**Tuning the mean nearest-neighbour distance of AlN (wurtzite) through the share of Al replaced by Sc**

The aim is to find the share of Al replaced by Sc at which the mean nearest-neighbour distance of AlN (wurtzite) reaches 2.056 Å within 0.010 Å. Each run uses PBE in VASP 6.6.1. Only the settings 0, 16.7, 50, 83.3 and 100 % are available for calculation.

The first run, at 16.7 %, gives 1.913 Å. Too low a value results. A second run at 50 % is made to find the direction and gives 1.950 Å.

A larger step in the same direction is needed. The run at 83.3 % gives 2.062 Å. This is within the tolerance. The search is complete.